I am searching 10 crystals of four elements for a density of 3.5 g/cm³, within 0.2 g/cm³, calculating one candidate at a time with rev-vdW-DF2 in Quantum ESPRESSO.

Known beforehand for all candidates: the mean atomic mass, as follows.

| candidate | mean atomic mass (u) |
|---|---|
| InGe2SbS5 (P3m1) | 60.2 |
| MgSi2GeO6 (R3) | 24.9 |
| YGaGe2Te5 (R3m) | 104.7 |
| Al3B3AsN5 (Amm2) | 21.5 |
| W3MoTeSe7 (P3m1) | 110.7 |
| Ge2BiSbS5 (R3m) | 70.7 |
| InBSbN (P3m1) | 65.3 |
| ReWTeS3 (P3m1) | 99.0 |
| Nb2Te2SeS (P3m1) | 92.0 |
| HfPtSe2S2 (Cm) | 99.3 |

Among crystals of four elements, a higher mean atomic mass has mostly gone with a higher density in earlier results, so I let that guide the choice.

I started with YGaGe2Te5 and got 5.9 g/cm³. The result is above the target, so I picked InBSbN, with a lower mean atomic mass of 65.3 u. Result: 6.4 g/cm³. With InBSbN the result got further from the target, so the mean atomic mass alone does not decide it. To bring the value down I chose MgSi2GeO6, whose mean atomic mass of 24.9 u is lower. Its result is 3.5 g/cm³. Close enough to 3.5 g/cm³. This is the one.